### Searching films with (10-10) faces that contain titanium for a wanted density of states near the Fermi level

We're looking through 14 films with (10-10) faces that contain titanium for a density of states near the Fermi level of 1.605 states/eV per atom, with a tolerance of 0.050 states/eV per atom. The density of states near the Fermi level of each candidate is calculated with PBEsol in GPAW 26.7.0 as we go. Earlier calculations have the mean nearest-neighbour distance for all the candidates, listed below.

\begin{tabular}{lrrr}
\hline
candidate & crystal structure & film & mean nearest-neighbour distance (Å) \\
\hline
Ti3Al(10-10) & – & 10 Å, Al at the surface & 2.787 \\
TiTa2C3(10-10) & P-3m1 & 8.1 Å & 2.056 \\
Ti2CO(10-10) & R-3m & 3.5 Å & 1.976 \\
Ti2NbAl3(10-10) & P-3m1 & 15.6 Å & 2.656 \\
Ti3Be2Ga(10-10) & P-3m1 & 14.6 Å & 2.460 \\
TiTaC2(10-10) & R-3m & 4.5 Å & 2.030 \\
Hf2TiC3(10-10) & P-3m1 & 8.3 Å & 2.129 \\
Ti3Ta(10-10) & – & 10 Å, Ta at the surface & 2.754 \\
Ti2Ga(10-10) & P6\_3/mmc & 11.6 Å & 2.595 \\
Ti(10-10) & – & 10 Å, Ti at the surface & 2.805 \\
Ti3Nb(10-10) & – & 10 Å, Nb at the surface & 2.727 \\
LiTiS2(10-10) & P-3m1 & 11.7 Å & 2.398 \\
Hf2TiN3(10-10) & P-3m1 & 8.1 Å & 2.077 \\
TiGaNi(10-10) & P-62m & 11.6 Å & 2.454 \\
\hline
\end{tabular}

We can lean on earlier results here. For films with (10-10) faces that contain titanium, a larger mean nearest-neighbour distance mostly comes with a higher density of states near the Fermi level.

Our first calculation is for Ti3Be2Ga(10-10), which comes to 0.987 states/eV per atom. Below the target. Next is Ti(10-10), whose mean nearest-neighbour distance is larger at 2.805 Å, giving 1.621 states/eV per atom. That matches 1.605 states/eV per atom, so the search ends here after two runs.